**Screening crystals of four elements for a target formation energy**

Calculations with PBE in VASP were run on one candidate at a time to find which of 10 crystals of four elements had a formation energy of -2.1323 eV/atom, within 0.0900 eV/atom. Each candidate is listed below with its mean atomic mass, which was known before the search.

| candidate | mean atomic mass (u) |
|---|---|
| BaMgTi2O6 (Pmm2) | 35.34 |
| BaCaMn2O6 (Fm-3m) | 38.33 |
| CaZnAl8Co2 (Cmmm) | 36.60 |
| Ti3TaNb4Ru8 (P4mm) | 94.05 |
| DyCr5Fe2Cu5 (Imm2) | 65.53 |
| TaCu3Se3S (R3m) | 80.07 |
| Sc2Ge2Te3S2 (Cm) | 75.79 |
| Sm6Mg2AlFe3 (P6_3cm) | 95.44 |
| SmMg3MnCu (Cmmm) | 56.96 |
| Sr2TiNbS6 (P4/mmm) | 50.84 |

Among crystals of four elements, a higher mean atomic mass had mostly gone with a higher formation energy in earlier results, and the choice was guided by this.

TaCu3Se3S was calculated first and gave -0.5486 eV/atom.

The value was too high. The search moved to a lower mean atomic mass with Sr2TiNbS6 (50.84 u), which gave -1.4228 eV/atom.

Since the last result exceeded the target, BaMgTi2O6 was tried next, as its mean atomic mass of 35.34 u was lower. It gave -2.9412 eV/atom.

A straight line through the last two results gave about 43.60 u for the mean atomic mass at the target. The candidate left closest to this was BaCaMn2O6, at 38.33 u, and it gave -2.1495 eV/atom.

Its result lay close enough to the target of -2.1323 eV/atom, so this was the crystal that was looked for.